Which of 13 indium-doped crystals has a change in volume per atom of 1.08 %, within 0.08 %? The change in volume per atom is calculated with PET-MAD-S 1.6 in UPET, one candidate at a time.

For each candidate, the table lists the distance to the site's neighbours obtained in earlier calculations.

```
candidate     crystal structure                                                               defect  mean distance to neighbours (Å)
ZnGeAs2                   I-42d                                           In-doped, cell of 40 atoms                             2.60
PdRuSi4                    R-3m                                           In-doped, cell of 24 atoms                             2.77
Al3Ru2                   I4/mmm                                           In-doped, cell of 45 atoms                             2.83
Zn5Te3Se2                   R3m                                           In-doped, cell of 30 atoms                             2.78
MgAg                  CsCl type                                           In-doped, cell of 32 atoms                             2.91
Si5GeSn2                   P3m1                                           In-doped, cell of 32 atoms                             2.56
Nb2MoCN2                  P-6m2                                           In-doped, cell of 24 atoms                             2.29
AlRu                     P4/mmm  In-doped, −2.4% biaxial strain in the (001) plane, cell of 32 atoms                             2.62
NaAu2               cubic Laves                                           In-doped, cell of 24 atoms                             2.76
Si15Ge                       Cm                                           In-doped, cell of 48 atoms                             2.57
Mg2Zn2SiGeS8               C2/m                                           In-doped, cell of 28 atoms                             2.59
Ti                          fcc                                           In-doped, cell of 27 atoms                             2.97
Ti3Sb                     Pm-3n                                           In-doped, cell of 32 atoms                             2.92
```

For indium-doped crystals, earlier results suggest that a larger distance to the site's neighbours usually comes with a smaller change in volume per atom, so the choice follows that trend. First, In-doped Ti3Sb is calculated, with a change in volume per atom of 0.20 %. The result is below the target. The next candidate should have a smaller distance to the site's neighbours, and In-doped NaAu2 (distance to the site's neighbours 2.76 Å) gives 1.06 %. This matches the target of 1.08 % within the tolerance. The crystal sought has been found.